At which biaxial strain in the (001) plane does the strain normal to the plane of RuO2 (rutile) come to 0.9 %, within 0.2 %? Calculations with PBEsol in SIESTA are used to answer this. Calculations are available only at the following settings: -2.4, -1.2, +1.2 and +2.4 %.

A first calculation at +2.4 % gives -1.9 %.

As the result to date is too low, and because a crystal that is stretched in a plane usually gets thinner across it, the search moves to -1.2 %. This gives 0.9 %.

This value is acceptable, being within the tolerance, and the search concludes with two runs in all.